The aim is to locate the strain along [001] under uniaxial stress for which the density of VPt (Pmma) comes to 13.852 g/cm³ within 0.020 g/cm³, using LAK in VASP 6.6.1. Keep in mind that the available settings are limited to 0, +1.5, +3 and +4.5 %.

The first run, at +1.5 %, gives 14.072 g/cm³. The value so far is too high, and since stretching a crystal usually lowers its density, the next setting to try is +4.5 %, which gives 13.839 g/cm³. This is close enough to the target of 13.852 g/cm³, and the search ends after two runs.